For Ge2N2O (Cmc2_1), the question is at which share of Ge replaced by Si the volume per atom reaches 12.127 Å³, within 0.100 Å³. Calculations with PBEsol in CP2K answer it one run at a time. Only the following settings can be computed: 0, 25, 50, 75 and 100 %.

The first run, at 50 %, gives 13.042 Å³. That is too high, and a single run does not show which way to move, so a second run is made at 25 %. It gives 13.582 Å³. If the result changed in a straight line, the target would lie at about 92 %. The run at 100 %, the nearest available setting, gives 12.060 Å³. This result is within the tolerance, which brings the search to an end.

The following table gathers the runs from the account above, from first to last.

| share replaced (%) | volume per atom (Å³) |
|---|---|
| 50 | 13.042 |
| 25 | 13.582 |
| 100 | 12.060 |